Selecting from crystals with the cubic perovskite structure by maximum zone-centre phonon frequency without LO shift

Sought here is a crystal among 10 crystals with the cubic perovskite structure with a maximum zone-centre phonon frequency without LO shift of 493.05 cm⁻¹, within 20.00 cm⁻¹. Values come from PBEsol in Quantum ESPRESSO 7.5, one candidate at a time. From earlier calculations, each candidate has a known bulk modulus:

| candidate | bulk modulus (GPa) |
|---|---|
| BaZrO3 | 163.4 |
| TiGeO3 | 196.7 |
| CsCaBr3 | 22.4 |
| CsPbF3 | 44.7 |
| SrHfO3 | 172.7 |
| SrTiO3 | 184.4 |
| AgWO3 | 243.3 |
| SrZrO3 | 164.6 |
| KNbO3 | 192.2 |
| KMgF3 | 73.0 |

Earlier results for crystals with the cubic perovskite structure show that those with a higher bulk modulus mostly have a higher maximum zone-centre phonon frequency without LO shift. This guides the choice.

For SrZrO3, the first candidate, the maximum zone-centre phonon frequency without LO shift is 567.15 cm⁻¹. With the value too high, BaZrO3 is tried next for its lower bulk modulus of 163.4 GPa. Result: 498.91 cm⁻¹. This crystal is the one sought, matching 493.05 cm⁻¹. The search ends after two runs.